**A search among crystals that contain sulfur for a chosen maximum zone-centre phonon frequency without LO shift**

Calculations with PBEsol in VASP were made, one candidate at a time, to find which of 10 crystals that contain sulfur reached a maximum zone-centre phonon frequency without LO shift of 317.17 cm⁻¹, within 8.00 cm⁻¹. The search made use of the mean atomic mass, known for every candidate, as listed in the following table.

| candidate | structure | mean atomic mass (u) |
|---|---|---|
| Li2AuAsS4 | P-42m | 51.75 |
| GaCuSeS | Pmm2 | 61.08 |
| Zn2TeS | P6_3mc | 72.60 |
| Cd2SnS3 | P-3m1 | 73.28 |
| Ta2SO4 | C2/m | 65.42 |
| NaLiS2 | C2/m | 23.51 |
| GdS | zinc blende | 94.66 |
| Li3TaS4 | P-43m | 41.25 |
| ZnPbSeS | P4/mmm | 95.90 |
| ZrHfTi2S8 | P422 | 51.83 |

In selecting candidates, I relied on the trend found earlier for crystals that contain sulfur: those with a higher mean atomic mass mostly showed a lower maximum zone-centre phonon frequency without LO shift. The search began with ZrHfTi2S8, which gave 391.75 cm⁻¹. The result was too high. A candidate with a higher mean atomic mass was therefore chosen, GaCuSeS at 61.08 u, and it gave 320.10 cm⁻¹. It was thus the crystal the search had aimed at, and no further candidates were examined.